We looked for the biaxial strain in the (111) plane that brings the phonon-limited hole mobility at 300 K normal to the strained plane of AlAs (zinc blende) to 109 cm²/(V s) (tolerance 6 cm²/(V s)), calculating with r2SCAN in VASP 6.6.1. Mobilities combine HSE06 bands (VASP) with GGA electron–phonon couplings (Quantum ESPRESSO). We can carry out calculations at -1, -0.5, 0, +0.5 and +1 %, and at no other settings.

At 0 % the result is 196 cm²/(V s). The value lies above the target, so a second point at −1 % was calculated to fix the direction. It gives 107 cm²/(V s). That is within the tolerance of the target, so the search stops here.